### A target maximum zone-centre phonon frequency without LO shift among crystals of space group P-6

Among 11 crystals of space group P-6, we look for one with a maximum zone-centre phonon frequency without LO shift of 711 cm⁻¹ within 20 cm⁻¹, calculating the maximum zone-centre phonon frequency without LO shift with PBEsol in the unnamed code for one candidate at a time. The mean atomic mass of each candidate is already known and appears in the following table.

```
candidate   mean atomic mass (u)
ZrTaVN3                     60.9
TaMoC2                      75.2
TaMoN2                      76.2
Ta2VN3                      75.8
TaNbP2                      84.0
Ta2NbN3                     82.8
Ca3Ag3Sb2P                  79.8
Ca3Ag3As2P                  69.4
Pt6SiGe2                   149.3
TaNbMoP3                    77.1
Ca3Ag3Bi2P                  99.2
```

Among crystals of space group P-6, a higher mean atomic mass mostly goes with a lower maximum zone-centre phonon frequency without LO shift, according to earlier results. The search uses this to pick the next candidate.

For the first candidate, Ta2NbN3, the calculation yields 689 cm⁻¹. The value falls short of the target, so we move to Ca3Ag3Sb2P, whose mean atomic mass of 79.8 u is lower. It gives 240 cm⁻¹. For Ca3Ag3Sb2P, the result departs from the target despite the rule of thumb. The mean atomic mass alone does not determine the outcome. To bring the result up, we take a crystal with a lower mean atomic mass, namely ZrTaVN3 at 60.9 u. Its result is 723 cm⁻¹. This crystal meets the target of 711 cm⁻¹, and the search stops.